Which of 11 films with (110) faces that contain silicon has an ionisation energy of 4.505 eV, within 0.100 eV? The ionisation energy is calculated with r2SCAN in VASP 6.6.1, one candidate at a time. Earlier calculations give the mean nearest-neighbour distance for every candidate, as listed below.

| candidate | crystal structure | film | mean nearest-neighbour distance (Å) |
|---|---|---|---|
| LiSi2N3(110) | Cmc2_1 | 4.6 Å | 1.72 |
| SiO2(110) | C222_1 | 13.2 Å | 1.58 |
| ZnSiP2(110) | I-42d | 9.5 Å | 2.24 |
| CuSi2N3(110) | Cmc2_1 | 4.7 Å | 1.71 |
| Li2SiO3(110) | Cmc2_1 | 4.6 Å | 1.67 |
| Mg2Si(110) | antifluorite | 9.0 Å | 2.69 |
| Si2N2O(110) | Cmc2_1 | 14.2 Å | 1.65 |
| HfSiO4(110) | I4_1/amd | 7.0 Å | 1.71 |
| HfSi2C3(110) | Cmc2_1 | 5.0 Å | 1.87 |
| Si2GeC(110) | I-42d | 8.8 Å | 1.99 |
| VCoSi(110) | half-Heusler | 9.5 Å | 2.27 |

Within films with (110) faces that contain silicon, the ionisation energy has mostly been lower where the mean nearest-neighbour distance is larger, according to earlier results. This rule, limited to films with (110) faces that contain silicon, steers the choice of candidates.

We begin with CuSi2N3(110). Its ionisation energy comes out as 5.497 eV.

Because this is too high, we try Si2GeC(110), which has a larger mean nearest-neighbour distance (1.99 Å), and obtain 4.899 eV.

The last two points, on a straight line, reach the target at a mean nearest-neighbour distance near 2.17 Å. The nearest candidate still untried is ZnSiP2(110) (2.24 Å), which gives 5.814 eV.

Contrary to the rule of thumb, ZnSiP2(110) takes the value further from the target. Clearly the mean nearest-neighbour distance is not the only factor, and we go on. Since the result lies above the target, we turn to a crystal with a larger mean nearest-neighbour distance. This is Mg2Si(110), at 2.69 Å, and it gives 3.977 eV.

The result falls short, and the next choice is VCoSi(110), whose mean nearest-neighbour distance of 2.27 Å is smaller. It yields 4.453 eV.

The search ends with this crystal, after five runs.